Tuning the density of HfSnS4 (Imma) through the biaxial strain in the (010) plane

Calculations with MACE 0.3.16, using MACE-MPA-0, are employed to determine the biaxial strain in the (010) plane at which the density of HfSnS4 (Imma) equals 5.078 g/cm³ to within 0.008 g/cm³. Calculations are, however, available only at -2.25, -1.5, -0.75 and 0 %, so the answer must be drawn from these settings alone.

Starting at 0 %, one obtains 4.919 g/cm³. Because stretching a crystal usually lowers its density, a value that is too low indicates which side of the range to explore. The next run, at -1.5 %, yields 5.028 g/cm³. On a linear estimate, the target should be met at approximately -2.19 %. The closest setting on offer is -2.25 %, and there the result is 5.081 g/cm³. As this is within the tolerance of the target, the search is complete, having required three runs in all.